This study addressed the shear strain between [11-20] and [1-100] required for a minimum direct gap of 2.88 eV in GaAlN2 (P3m1), within 0.01 eV. The minimum direct gap was calculated with LDA using Quantum ESPRESSO. Only the settings 0, +2.25, +4.5 and +6.75 % were available for the calculations.

The first run, at 0 %, gave 3.05 eV. With the first result too high at an end of the available range, all remaining candidates lay on a single side. +4.5 % was tried next and gave 2.88 eV. This met the target of 2.88 eV within the tolerance, completing the search after two runs.